Using GPAW 26.7.0 with PBE+D3(BJ), we search for the share of Cl replaced by Br that brings the lattice parameter b of YTaCl8 (P2) to 7.661 Å within 0.006 Å. The accessible settings are restricted to 0, 37.5, 50, 87.5 and 100 %.

A first calculation at 87.5 % yields 7.780 Å. A second point is needed, as the value is too high and its trend unknown. At 37.5 %, it is 7.645 Å.

Between 37.5 % and 87.5 % lies the target, and at 50 %, between them, the value is 7.661 Å. This is within tolerance of the target, and no further runs are needed.